We want the strain along [0001] under uniaxial stress that brings the minimum direct gap of Si3Ge3N8 (P-6) to 5.46 eV. A deviation of up to 0.01 eV is accepted. The runs use PBE0@PBE, in GPAW 26.7.0. Structural relaxation was done first, with PBEsol, not with the method used for the values here. Bear in mind that the runs are limited to 0, +1, +2 and +3 %.

The first run is at +3 %. It gives 5.32 eV. The first setting was the outermost one available. Its value was too low. So the remaining choices all lie on one side. We try +2 % next and obtain 5.40 eV.

On a straight line through the last two results, the target lies at about +1.3 %. At +1 %, the nearest available setting, we get 5.46 eV. The result falls within the tolerance. No further runs are needed.